We sought, among 8 crystals that contain barium, a crystal with a band gap of 4.422 eV, within 0.200 eV. The band gap was calculated for one candidate at a time with WC in Elk. The crystal structures had previously been relaxed with PBEsol. The candidates and their known mean atomic mass are as follows.

| candidate | mean atomic mass (u) |
|---|---|
| BaMn2Sn2 (I4/mmm) | 96.9 |
| BaNaF3 (cubic perovskite) | 43.5 |
| Ba2PCl (R-3m) | 85.3 |
| Ba2TaAlO6 (P4/mmm) | 57.9 |
| BaPtSb (P-6m2) | 151.4 |
| KBaF3 (cubic perovskite) | 46.7 |
| BaTaO3 (cubic perovskite) | 73.3 |
| BaSrBi6 (P4/mmm) | 184.9 |

Previous results for crystals that contain barium show a general tendency for the band gap to be smaller when the mean atomic mass is higher, and candidates were chosen with this in mind.

For BaTaO3, taken first, the result is 0.000 eV. As the result falls short of the target, we turned to BaNaF3, whose mean atomic mass is lower (43.5 u). The calculated value is 6.125 eV. A straight line through the last two results puts the target at a mean atomic mass of about 51.8 u. Of the remaining candidates, KBaF3 comes closest (46.7 u), and it gives 4.496 eV. This crystal is therefore the one sought, and the search ends here.